Finding the share of Te replaced by Se that gives HgTe (zinc blende) a chosen volume per atom

My aim was to find the share of Te replaced by Se for which the volume per atom of HgTe (zinc blende) comes to 34.668 Å³ with an accuracy of 0.300 Å³. I did this with PBEsol in VASP. I could only run the calculations at 0, 25, 50, 75 and 100 %.

At 50 %, where I began, the value came out as 31.765 Å³. Since the result was too low and a single run did not show the direction, I ran a second calculation at 100 %, which gave 29.018 Å³. That step took me further from the target. I therefore went to the other side and calculated at 25 %, getting 33.175 Å³. The last step went the right way but not far enough, so I went further on to 0 %. This gave 34.609 Å³. That is close enough to the target of 34.668 Å³, and the search ended after four runs.